Among 11 crystals that contain lead, a crystal with a band gap of 1.13 eV is sought, with a tolerance of 0.10 eV. Each candidate is calculated in turn, using HSE06 in VASP. The crystal structures had been relaxed with PBEsol before these calculations.

The following table lists the mean atomic mass, which is known for every candidate.

\begin{tabular}{lrr}
\hline
candidate & structure & mean atomic mass (u) \\
\hline
Pb5Se4S & I4/mmm & 138.39 \\
SnPb4Se5 & I4/mmm & 134.24 \\
PbTiO3 & P6\_3/mmc & 60.61 \\
Pb6SeS5 & P-3m1 & 123.54 \\
SiPbS3 & R3c & 66.29 \\
Ba3PbO & Pm-3m & 127.04 \\
SrPbO3 & cubic perovskite & 68.56 \\
WMoPb2O8 & I-4 & 68.52 \\
Pb2Sb3AsO12 & P312 & 58.14 \\
Zn2Pb2Te2SeS & P3m1 & 113.92 \\
Y2ZrPbO6 & R32 & 57.22 \\
\hline
\end{tabular}

Earlier results for crystals that contain lead point to a relation between mean atomic mass and band gap. A higher mean atomic mass mostly comes with a smaller band gap. The search is guided by this relation.

The first calculation is for SnPb4Se5. It yields a band gap of 0.38 eV. Being below the target, this calls for a candidate with a lower mean atomic mass. Pb6SeS5, at 123.54 u, gives 0.73 eV. Line through the last two results: mean atomic mass ≈ 111.31 u. Nearest candidate left is Zn2Pb2Te2SeS at 113.92 u. It gives 1.13 eV. The target was 1.13 eV, and this result lies within the tolerance. This crystal is therefore the one that was sought.